Candidate search for a given volume per atom among crystals of space group Pm

Which of 15 crystals of space group Pm has a volume per atom of 30.56 Å³, within 0.70 Å³? The volume per atom is calculated with PBE in the unnamed code for one candidate at a time.

Known mean atomic mass for all candidates:

```
candidate,mean atomic mass (u)
MoS2,53.4
GaIn3Sb2N2,85.7
SnO2,50.2
BaBe5H10,12.0
Pd3PtB2,89.3
AlN,20.5
GeSn2O3,59.7
MgH2,8.8
ZrC,51.6
HgTe,164.1
PbO,111.6
NbP,61.9
BeSn2S3,57.1
Ca8H,35.7
AlTl2O4,71.4
```

Guide for the choice: in earlier results on crystals of space group Pm, those with a higher mean atomic mass mostly had a larger volume per atom.

The search begins with GaIn3Sb2N2, which gives 22.66 Å³.

The value is too low. PbO, with a higher mean atomic mass of 111.6 u, comes next and gives 18.16 Å³.

For PbO the result moved the wrong way. This shows that mean atomic mass alone does not determine the outcome. The search continues. With the value too low, HgTe follows, with a higher mean atomic mass of 164.1 u. It yields 30.33 Å³.

This crystal satisfies the search for 30.56 Å³. Total: three runs.